The change in volume per atom of bismuth-doped crystals: selection of a crystal with the wanted value

Which of 9 bismuth-doped crystals has a change in volume per atom of 0.977 %, within 0.100 %? Candidates are calculated one after another with PBE in the unnamed code.

For each candidate, the distance to the site's neighbours from previous calculations is shown in the table below.

| candidate | crystal structure | defect | mean distance to neighbours (Å) |
|---|---|---|---|
| Si5Ge3Sn6 | Cm | Bi-doped, cell of 28 atoms | 2.9163 |
| Hf2TiVN4 | P2/m | Bi-doped, cell of 32 atoms | 2.3667 |
| V2H | C2/m | Bi-doped, cell of 36 atoms | 2.7586 |
| Pt8Si5Ge3 | Pm | Bi-doped, cell of 32 atoms | 2.8938 |
| ZnSnAs2 | P-4m2 | Bi-doped, cell of 32 atoms | 2.8584 |
| TiH2 | fluorite | Bi-doped, cell of 24 atoms | 2.4774 |
| ZnSiN2 | Pna2_1 | Bi-doped, cell of 32 atoms | 2.1865 |
| SiC | P6_3mc | Bi-doped, cell of 32 atoms | 2.1806 |
| Zn2SiGeAs4 | I-4 | Bi-doped, cell of 32 atoms | 2.7755 |

Among bismuth-doped crystals, a larger distance to the site's neighbours has mostly been found together with a smaller change in volume per atom in earlier calculations, and the search is guided accordingly.

The first candidate is Bi-doped ZnSnAs2, with a change in volume per atom of 4.210 %.

The result is too high. Bi-doped Si5Ge3Sn6, whose distance to the site's neighbours is larger at 2.9163 Å, follows and gives 1.018 %.

The search among the crystals ends here, since this one fulfils the condition.